# Finding the biaxial strain in the (100) plane that gives Co5Ru (Amm2) a wanted net spin moment per atom

For Co5Ru (Amm2), we search for the biaxial strain in the (100) plane that yields a net spin moment per atom of 1.162 μB, allowing a deviation of 0.006 μB. Each trial is a calculation with PBEsol in VASP 6.6.1. In answering it, we can draw only on calculations at -3, -1.5, 0, +1.5 and +3 %, the settings at which runs are possible.

A first calculation at 0 % returns 1.120 μB. The result is too low, but a single run leaves the direction open. A second calculation at -3 % gives 1.052 μB. A linear estimate from the last two runs places the target at roughly +1.9 %, so the next run is at the nearest available setting, +1.5 %. It gives 1.146 μB. The direction was correct but the step not large enough, so we continue to +3 %, which gives 1.164 μB. Since this is within the tolerance, no further runs are needed, and the search ends after four runs.